This entry follows a search through 12 crystals of space group P3m1 that contain ruthenium for an elastic constant C44 of 67.40 GPa, within 3.00 GPa. Each candidate is calculated in turn with PBEsol, using the unnamed code.

The formation energy of every candidate is already known from earlier calculations:

```
candidate   formation energy (eV/atom)
NiRhRu2                           0.05
AlNiRu                           -0.16
AgRhRu2                           0.19
Al3NiIrRu                        -0.77
RuMoSiC                          -0.02
NiCuRu2                           0.13
Cu2AgRu                           0.29
AgIrRuMo                          0.17
CuAgRu                            0.34
CuAgIrRu                          0.18
TiRuMo2N4                        -0.62
Ti3Al2RuN2                       -0.93
```

Among crystals of space group P3m1 that contain ruthenium, a higher formation energy has mostly gone with a lower elastic constant C44 in earlier results, and the search uses that as a guide.

1. First up is NiCuRu2. Its elastic constant C44 comes out at 82.09 GPa.
2. Too high. We move to a higher formation energy and try CuAgRu (0.34 eV/atom), which gives 57.44 GPa.
3. Drawing a straight line through the last two points, the target should sit near a formation energy of 0.26 eV/atom. Cu2AgRu is nearest among those left, with 0.29 eV/atom, and comes out at 46.57 GPa.
4. Cu2AgRu didn't behave as the rule of thumb suggests, and the result drifted from the target. Other factors besides the formation energy matter here, and we keep going. Since that is too low, we pick AgIrRuMo, whose formation energy is lower at 0.17 eV/atom. Its result is 65.13 GPa.

That fits, so the search stops with this crystal.